### Tuning the density of WS2 (P2_1/c) by strain along [001] under uniaxial stress

Task: find the strain along [001] under uniaxial stress at which WS2 (P2_1/c) has a density of 8.184 g/cm³ (tolerance 0.007 g/cm³). Calculations are run with GFN1-xTB in tblite 0.8.0. Only the settings -3, -2, -1 and 0 % are available for calculation.

Starting at 0 %, a value of 8.039 g/cm³ is found. Because stretching a crystal usually lowers its density, and the value obtained so far is too low, the search was moved to -2 %. This run gave 8.140 g/cm³.

A straight line through the last two runs reaches the target at about -2.9 %. The nearest available setting, -3 %, gives 8.188 g/cm³. This falls within the tolerance, so no further settings were tried.